Calculations with PBEsol in VASP 6.6.1 are used to find the biaxial strain in the (110) plane at which CdS (zinc blende) has a volume per atom of 24.884 Å³. A deviation of up to 0.040 Å³ is accepted. The available settings are 0, +0.75, +1.5 and +2.25 %, and no others can be run.

At 0 %, the first value is 24.806 Å³. The current result is too low, and stretching a crystal usually gives it more volume. The search therefore continues with +0.75 %, which gives 24.988 Å³. Both 0 % and +0.75 % fall outside the tolerance, although the target of 24.884 Å³ lies between their results. They are neighbours, so no setting remains between them. The nearest result is that of 0 %, 24.806 Å³. A straight line through the two results meets the target near +0.32 %.